At which biaxial strain in the (001) plane does the volume per atom of SrClF (P4/nmm) reach 19.011 Å³, within 0.040 Å³? We answer this with calculations using PBEsol in VASP 6.6.1. Runs are available at -2.4, -1.2, 0, +1.2 and +2.4 % and at no other settings.

Starting at -1.2 %, the calculation returns 19.088 Å³.

The result is too high, and stretching a crystal usually gives it more volume. Following that, we choose -2.4 % for the next run and obtain 18.877 Å³. This search does not succeed. The neighbouring settings -2.4 % and -1.2 % give results on either side of the target of 19.011 Å³, but both are outside the tolerance. The closer result belongs to -1.2 %, at 19.088 Å³. Joining the two results with a straight line, we would expect the target at about -1.6 %.